Question: which of 9 crystals of space group Pmmm has a bulk modulus of 225.52 GPa, within 10.00 GPa? We calculate the bulk modulus with PBEsol in CP2K, one candidate at a time. Known volumes per atom of the candidates, from earlier calculations:

| candidate | volume per atom (Å³) |
|---|---|
| Pb4TeSeS2 | 29.71 |
| TaAlB4 | 8.72 |
| Ti2TaVSi4 | 14.18 |
| TaCoIrRu | 13.60 |
| Pb4Te3Se | 33.56 |
| Pb4SeS3 | 27.57 |
| Pb4Te2SeS | 31.79 |
| Si2GeSnO8 | 9.55 |
| NbCoIrRu | 13.66 |

For crystals of space group Pmmm, earlier results point one way: a larger volume per atom mostly comes with a lower bulk modulus. The choice of candidate follows this.

Pb4Te3Se first. Its bulk modulus is 45.23 GPa. Too low, so we go to a smaller volume per atom: Ti2TaVSi4 (14.18 Å³), which gives 162.06 GPa. Below target. Next is TaAlB4, with a smaller volume per atom of 8.72 Å³. Result: 248.93 GPa. A linear estimate puts the required volume per atom at about 10.19 Å³. Among the remaining crystals Si2GeSnO8, at 9.55 Å³, is nearest. Its result is 222.07 GPa. That settles it. This crystal is the one looked for.